To identify, among 17 crystals that contain scandium, a crystal with an effective hole mass of 1.00 mₑ to within 0.06 mₑ, PBE calculations in GPAW are carried out for one candidate after another. From earlier work, the band gap is available for each of the candidates, and is collected in the following table.

<table>
<tr><th>candidate</th><th>structure</th><th>band gap (eV)</th></tr>
<tr><td>Sc2AlInN4</td><td>Cmmm</td><td>0.961</td></tr>
<tr><td>KScZr2O6</td><td>Amm2</td><td>3.403</td></tr>
<tr><td>YScO3</td><td>P3m1</td><td>3.611</td></tr>
<tr><td>ScAl2BN4</td><td>P3m1</td><td>2.361</td></tr>
<tr><td>ScAl2GaN4</td><td>P4mm</td><td>0.806</td></tr>
<tr><td>SrSc2HfO6</td><td>P4/mmm</td><td>1.655</td></tr>
<tr><td>Sc2GaInS6</td><td>Cm</td><td>1.540</td></tr>
<tr><td>ScTaPb2O6</td><td>Amm2</td><td>2.843</td></tr>
<tr><td>Sc2GaInO6</td><td>P-3m1</td><td>2.031</td></tr>
<tr><td>ScHf2TaO8</td><td>I-4</td><td>3.693</td></tr>
<tr><td>Sc2B2S5O</td><td>C2</td><td>1.155</td></tr>
<tr><td>ScInSe3</td><td>Cm</td><td>0.566</td></tr>
<tr><td>Sc2Al3InN6</td><td>P1</td><td>2.711</td></tr>
<tr><td>ScNbPb2O6</td><td>Amm2</td><td>2.875</td></tr>
<tr><td>ScAl2BiO6</td><td>R3</td><td>3.000</td></tr>
<tr><td>NaScSn2O6</td><td>I-42m</td><td>1.592</td></tr>
<tr><td>Sc2GeTe4</td><td>Cccm</td><td>0.312</td></tr>
</table>

The choice is guided by earlier results for crystals that contain scandium, in which the effective hole mass is mostly larger where the band gap is larger.

Starting with ScAl2BiO6, one obtains an effective hole mass of 1.76 mₑ. To lower the result, a candidate with a smaller band gap is needed, and Sc2GaInS6 (1.540 eV) is calculated next, giving 0.77 mₑ. On a linear estimate from the last two results, the target corresponds to a band gap of roughly 1.879 eV. The closest remaining candidate is Sc2GaInO6, at 2.031 eV, which yields 0.69 mₑ. That Sc2GaInO6 moves the result away from the target indicates that the band gap is only a partial guide. The search is continued. Being too low, the result points towards a larger band gap. The choice falls on Sc2Al3InN6 (2.711 eV), which gives 1.12 mₑ. A linear estimate places the target at a band gap of about 2.521 eV, and the remaining candidate nearest to it is ScAl2BN4, whose band gap is 2.361 eV. Its result is 1.03 mₑ. The target of 1.00 mₑ is matched to within the tolerance, and the search among the crystals stops here.